Our goal is a band gap of 0.782 eV for Cu2O (Pn-3m), within 0.060 eV, and the setting we can change is the share of O replaced by Se. We find it by running r2SCAN+D4 calculations in the unnamed code. Before we look for an answer, keep in mind that calculations can only be run at a fixed set of settings, namely 0, 25, 50, 75 and 100 %.

The search starts at 50 %, where the result is 1.403 eV. So far the value is too high. To learn which way to move, we need a second point, and we take it at 25 %. The result is 1.001 eV. A linear estimate from the last two runs puts the target at about 11 %. The nearest setting we can use is 0 %, which gives 0.819 eV. That result lies within the tolerance, and we can stop here. The search took three runs.